This search varies the pressure for SrCu2O3 (Cmmm). The target is a lattice parameter a of 3.8636 Å, give or take 0.0010 Å. The calculations use LDA in SIESTA 5.4.2. The settings available for runs are 0, 1.5, 3 and 4.5 GPa, and no others.

The search begins with a run at 0 GPa, which gives 3.8817 Å. The value so far is too high. We know that pressure usually shortens the lattice parameters. This points to 1.5 GPa as the next setting. It gives 3.8720 Å. By a linear estimate, the target lies at about 2.8 GPa. The next run is at 3 GPa, the nearest available setting. It yields 3.8631 Å. This is within the tolerance of the target, 3.8636 Å. The search ends here, after three runs.